Which of 10 crystals that contain molybdenum has an effective hole mass of 0.673 mₑ, within 0.020 mₑ? We calculate the effective hole mass for one candidate at a time. Each run uses LDA in GPAW. Structure relaxation was done separately, with PBE+D3(BJ).

The table below lists the minimum direct gap of each candidate from earlier calculations.

```
candidate,structure,minimum direct gap (eV)
WMoS4,Cm,1.5
WMoTeSe3,P2/m,1.0
MoTeSe,P6_3mc,1.3
Mo4TeSeS6,Pm,1.1
WMoO4,P-6m2,1.3
Mo2Se3S,Cm,1.2
MoTeSe,R3m,1.3
WMoTe4,Cm,0.9
MoSe2,R3m,1.5
Mo4TeSe6S,Pm,1.0
```

Earlier results for crystals that contain molybdenum show a trend. Those with a larger minimum direct gap mostly have a smaller effective hole mass. We use this to choose the next candidate.

1. First comes MoTeSe (R3m). The calculated effective hole mass is 1.074 mₑ.
2. We are above the target. Next is WMoS4, with a larger minimum direct gap of 1.5 eV. Its result is 0.668 mₑ.

The tolerance is met. We have found the crystal we were looking for.